Which of 8 lutetium-doped crystals had a change in volume per atom of 3.224 %, to within 0.200 %, was determined by calculating one candidate at a time with PET-OMat-S in UPET. Before the search, the distance to the site's neighbours of each candidate was known from earlier calculations. The values were these.

| candidate | crystal structure | defect | mean distance to neighbours (Å) |
|---|---|---|---|
| WO3 | P4/nmm | Lu-doped, cell of 32 atoms | 2.0992 |
| BaLa2MnS5 | I4/mcm | Lu-doped, cell of 36 atoms | 2.9209 |
| LaSi2 | I4_1/amd | Lu-doped, cell of 30 atoms | 3.1728 |
| ScAl3O6 | R3 | Lu-doped, cell of 40 atoms | 2.1957 |
| Y3Ge5 | P-62c | Lu-doped, cell of 32 atoms | 3.1114 |
| GdCo5 | P6/mmm | Lu-doped, cell of 36 atoms | 3.0177 |
| LaYAl2O6 | R32 | Lu-doped, cell of 40 atoms | 2.2363 |
| YMg2B6 | Cmmm | Lu-doped, cell of 36 atoms | 2.5869 |

For lutetium-doped crystals, earlier results showed that the change in volume per atom was mostly smaller where the distance to the site's neighbours was larger. The search made use of this.

First, Lu-doped LaSi2 was calculated, giving -1.525 %.

The result fell short of the target, and Lu-doped ScAl3O6, whose distance to the site's neighbours was 2.1957 Å, was chosen for its smaller distance to the site's neighbours. It gave 0.791 %.

The value lay below the target. Lu-doped WO3, with a smaller distance to the site's neighbours of 2.0992 Å, was calculated next and gave 4.638 %.

After three runs, the search was closed with no crystal found. The guiding rule and the earlier results placed the distance to the site's neighbours of the wanted crystal between 2.0992 Å and 2.1957 Å. No candidate left to try lay in this interval. The nearest value obtained was 4.638 %, for Lu-doped WO3.